It was to be found at which share of S replaced by Se the band gap of GaS (single layer) comes to 3.62 eV, within 0.03 eV. For this, calculations were run with GLLB-SC in GPAW 26.7.0. Before these calculations, the structures were relaxed with PBEsol. No runs can be made at settings other than 0, 12.5, 62.5, 75 and 100 %.

A value of 3.41 eV was obtained from the first run, at 100 %. Since the first run already used an extreme setting and its value came out too low, the search could only continue in one direction. The next run was made at 62.5 %, which gave 3.63 eV. This agrees with the target of 3.62 eV within the tolerance. In total, two runs were made.